Here is the question. Which of these 13 crystals of space group P6/mmm has a longitudinal speed of sound of 5.946 km/s, within 0.100 km/s? We calculate the longitudinal speed of sound one candidate at a time, with MACE-MPA-0 in MACE 0.3.16.

Each candidate comes with a known mean atomic mass. The table shows these values.

\begin{tabular}{lr}
\hline
candidate & mean atomic mass (u) \\
\hline
GaCo3Ge2 & 65 \\
YSc3B8 & 26 \\
ZrNi6Si6 & 47 \\
ScRe6Ge6 & 123 \\
In2Ni3Sn & 87 \\
KGa9Co2 & 65 \\
Hf & 178 \\
HoB2 & 62 \\
LaRu3As2 & 99 \\
WO3 & 58 \\
NdMn6Si6 & 49 \\
ScFe5 & 54 \\
ZrFe6Si6 & 46 \\
\hline
\end{tabular}

For crystals of space group P6/mmm, a higher mean atomic mass mostly goes with a lower longitudinal speed of sound. That is what earlier results show. So it guides which candidate we pick. Take WO3 first. It gives 6.916 km/s. Too high. We move to In2Ni3Sn, whose mean atomic mass is higher at 87 u. That gives 4.560 km/s. The value is below the target. Next comes a crystal with a lower mean atomic mass: HoB2, at 62 u. Its result is 6.517 km/s. The value is above the target. Next comes a crystal with a higher mean atomic mass: GaCo3Ge2, at 65 u. Its result is 5.893 km/s. That result falls inside the tolerance. The search ends here with this crystal, after four runs.